**A crystal of the required density among crystals that contain oxygen**

We searched among 12 crystals that contain oxygen for one with a density of 5.7 g/cm³, within 0.1 g/cm³, calculating the density of one candidate at a time with r2SCAN in VASP.

The mean atomic mass of each candidate was already known and was listed in the table below.

```
candidate,structure,mean atomic mass (u)
Al2SiO5,Cmcm,20.3
ScInO3,Pna2_1,41.6
BaSrHfTiO6,Pmm2,54.7
Sr2PbO4,I4/mmm,63.8
Ti2VWO8,Cmm2,38.2
YFeO3,P6_3/mmc,38.5
Zr2HfTiO8,P1,44.7
Lu2O3,R-3c,79.6
SiGeSn2O8,Imm2,38.8
SnSiO4,Cc,35.1
Li3Fe3PdO8,R-3m,28.2
FeRh2O4,spinel,46.5
```

The choice was guided by earlier results for crystals that contain oxygen: among them, a higher mean atomic mass mostly came with a higher density. The search started with Lu2O3. Its density was 9.6 g/cm³. Since the last result was too high, a candidate with a lower mean atomic mass was taken. For ScInO3 (41.6 u), 5.8 g/cm³ was obtained. The value was close enough to 5.7 g/cm³, and the search stopped with this crystal.